**Search over share of Zn replaced by Cd for the lattice parameter a of ZnS (zinc blende)**

Calculations with SevenNet-l3i5 in SevenNet were used to find the share of Zn replaced by Cd at which the lattice parameter a of ZnS (zinc blende) came to 5.456 Å, to within 0.020 Å. Runs were available for 0, 25, 50, 75 and 100 %, and only for these.

The search began at 50 %, which gave 5.691 Å.

The value was above the target. With one run only the direction was unknown, so 100 % was tried next, giving 5.940 Å.

Taking a straight line through the previous two runs, the target lay at about 3 %. 0 % was the nearest setting available and gave 5.450 Å.

Since this met the target within the tolerance, the search was complete after three runs.